For Al3Ga5Se8 (P3m1), the biaxial strain in the (0001) plane giving a density of 4.45 g/cm³, with a tolerance of 0.01 g/cm³, was searched for. The calculations were carried out at the PET-OMat-S+D3(BJ) level using UPET. No runs can be carried out except at -2, -1, 0, +1 and +2 %.

Initially, −2 % was used, and 4.65 g/cm³ was obtained.

A value that is too high has been obtained up to this point. Since stretching a crystal usually lowers its density, the setting 0 % is selected next, and the result is 4.50 g/cm³.

A linear estimate from the two most recent runs gives about +0.7 %. Since +1 % is the nearest available setting, it was used. The result was 4.43 g/cm³.

No setting reaches the target within the tolerance. The target of 4.45 g/cm³ lies between the results for the neighbouring settings 0 % and +1 %, but neither result is close enough. The closest is obtained with +1 %, at 4.43 g/cm³. A straight line between the two results reaches the target at about +0.7 %.